At what pressure does the mean nearest-neighbour distance of TaNbVN3 (P3m1) reach 2.1015 Å, within 0.0010 Å? Calculations with PBEsol in VASP 6.6.1 answer the question. The calculations could be run only at 0, 3, 6 and 12 GPa.

The search begins at 0 GPa, which gives 2.1257 Å. The result is too high. Basic physics says that pressure usually brings the atoms closer together. This makes 6 GPa the sensible next setting. It returns 2.1133 Å. A straight line through the last two runs reaches the target at about 11.7 GPa. The nearest available setting is 12 GPa, which gives 2.1017 Å. The value falls within the tolerance. With three runs, the search is complete.